We want the thickness of a film with (110) faces at which PbSe (rock salt) has an ionisation energy of 4.659 eV, give or take 0.006 eV. To find it we run PBE calculations with PySCF. The geometries used here come from an earlier relaxation with PBEsol. What we have to work with is a fixed set of settings, namely 4.4, 8.7, 13.1 and 17.5 Å.

We start at 17.5 Å, which gives 4.596 eV.

An extreme setting was tried first, and its value is too low. The search therefore moves to the remaining side, starting with 8.7 Å, which yields 4.660 eV. So we have hit the target of 4.659 eV within the tolerance, and it took two runs in total.